The question here is at which biaxial strain in the (110) plane the mean nearest-neighbour distance of Zr2NbO6 (I4/mmm) reaches 2.2295 Å, to within 0.0020 Å. We answer it with PET-OMat-S calculations in UPET. The available settings are 0, +1.2, +2.4 and +3.6 %. Any answer therefore has to be one of these values.

The first run, at 0 %, gives 2.2003 Å. The result so far is too low. Since stretching a crystal usually moves its atoms apart, the next setting should lie on the side that corrects this, so we ran +1.2 %, which gave 2.2146 Å. Drawing a straight line through the last two results, we expect the target near +2.5 %. We take the closest setting we can, +2.4 %, and get 2.2290 Å. That is close enough to the target of 2.2295 Å, and no further runs were needed. In total the search took three runs.